Finding the right share of Cu replaced by Pt for a target density in TaAl2Cu (I4/mmm)

For TaAl2Cu (I4/mmm), I searched for the share of Cu replaced by Pt that sets its density to 10.483 g/cm³, within 0.200 g/cm³, using PET-OMat-S in UPET. The settings available to me were limited to 0, 25, 50, 75 and 100 %.

I began with 100 %, which gives 11.195 g/cm³.

At the edge of the available range, the first setting gives a value above the target. The search is thus restricted to one side. Setting 50 % is tried next and yields 9.585 g/cm³.

A straight line through the last two runs reaches the target at about 78 %. The nearest setting available is 75 %, and it gives 10.369 g/cm³.

Since this is within the tolerance, there was no need for another run.